**Crystals that contain indium with a given band gap**

Which of 12 crystals that contain indium has a band gap of 0.74 eV, within 0.09 eV? The band gap is calculated with WC in FLEUR MaX-R8.1, one candidate at a time. Structures used here come from an earlier relaxation with PBE. Each candidate with its known mean atomic mass:

| candidate | structure | mean atomic mass (u) |
|---|---|---|
| InMo | CsCl type | 105.38 |
| AlIn2P3 | P3m1 | 58.26 |
| InBiO3 | Pnma | 74.36 |
| InSb | wurtzite | 118.29 |
| InN | NiAs type | 64.41 |
| InSe | rock salt | 96.90 |
| ScGa2InN4 | Pm | 44.41 |
| InCuAgPt | Pmmm | 120.33 |
| ScAlInN3 | Imm2 | 38.13 |
| ScAl2InO6 | P-3m1 | 30.97 |
| InP | wurtzite | 72.90 |
| Al3InSb4 | P-43m | 85.35 |

Among crystals that contain indium, a higher mean atomic mass has mostly gone with a smaller band gap in earlier results. The choice of the next candidate relies on this, within crystals that contain indium only.

The search begins with InCuAgPt, whose band gap comes out at 0.00 eV. Below target, so a lower mean atomic mass is needed. InMo, at 105.38 u, gives 0.00 eV. The next candidate, Al3InSb4, has a lower mean atomic mass of 85.35 u and gives 0.72 eV. This crystal is the one that was looked for. No further candidates are checked.